Searching crystals that contain sodium for a wanted maximum zone-centre phonon frequency without LO shift

Goal: a maximum zone-centre phonon frequency without LO shift of 376.5 cm⁻¹, within 40.0 cm⁻¹, among 15 crystals that contain sodium. Method: PBEsol in Quantum ESPRESSO 7.5, applied to one candidate after another.

The mean nearest-neighbour distance of every candidate is known from earlier calculations. Here they are.

\begin{tabular}{lrr}
\hline
candidate & structure & mean nearest-neighbour distance (Å) \\
\hline
Na4HgP2 & R-3m & 2.6838 \\
NaSiNO & R3m & 1.7779 \\
NaPF6 & R-3 & 1.7155 \\
NaLiS & P4/nmm & 2.5630 \\
NaAgF2 & P4/mmm & 2.3965 \\
NaHfCuN2 & P-4m2 & 2.1987 \\
Na3As & P6\_3/mmc & 2.9403 \\
Na2IF & R-3m & 2.7031 \\
Na2ScAgF6 & Fm-3m & 2.2393 \\
NaTi2BiO6 & P4mm & 1.9547 \\
NaAlSi & P4/nmm & 2.7443 \\
NaTaS3 & R3c & 2.4084 \\
Na2InH4ClO4 & P4/nmm & 1.4143 \\
NaYF4 & R-3m & 2.2489 \\
NaLaSO & P4/nmm & 2.5455 \\
\hline
\end{tabular}

Earlier results for crystals that contain sodium show a trend. Those with a larger mean nearest-neighbour distance mostly have a lower maximum zone-centre phonon frequency without LO shift. We use this to guide the choice.

First candidate: Na2IF, with a maximum zone-centre phonon frequency without LO shift of 211.0 cm⁻¹. The result is too low. NaLiS has a smaller mean nearest-neighbour distance, namely 2.5630 Å. It comes out at 444.8 cm⁻¹. Too high. The next choice is Na4HgP2, whose mean nearest-neighbour distance is larger, at 2.6838 Å. Its result is 338.6 cm⁻¹. The target was 376.5 cm⁻¹. This crystal meets it, so the search stops here.